Looking for the right ionisation energy among films with (11-20) faces

In this exercise, we search 8 films with (11-20) faces for one with an ionisation energy of 4.054 eV, to within 0.090 eV. Each candidate is calculated separately with LDA in CP2K 2026.2. All calculations start from structures relaxed beforehand with PBE. For each candidate, the band gap is known from earlier calculations, as shown in the table.

| candidate | crystal structure | film | band gap (eV) |
|---|---|---|---|
| ZnCd2Hg2Te5(11-20) | R3m | 9.3 Å | 1.1 |
| AlN(11-20) | P6_3/mmc | 8.3 Å | 2.1 |
| ScGaO3(11-20) | R-3 | 10.4 Å | 2.9 |
| MgZnCdO3(11-20) | P3m1 | 7.9 Å | 0.8 |
| CaAl2Si2(11-20) | P-3m1 | 8.3 Å | 0.4 |
| ZnS(11-20) | R3m | 5.8 Å | 2.5 |
| YAlN2(11-20) | R3m | 5.1 Å | 0.9 |
| Al3InP4(11-20) | P3m1 | 9.9 Å | 1.6 |

For films with (11-20) faces, a larger band gap mostly goes with a higher ionisation energy, according to earlier results. This helps us decide which candidate to try.

1. We start with MgZnCdO3(11-20). Its ionisation energy is 5.545 eV.
2. The result is above the target. We therefore pick a crystal with a smaller band gap, CaAl2Si2(11-20) (0.4 eV), and get 4.041 eV.

We are within the tolerance now, so the search stops here with this crystal after two runs.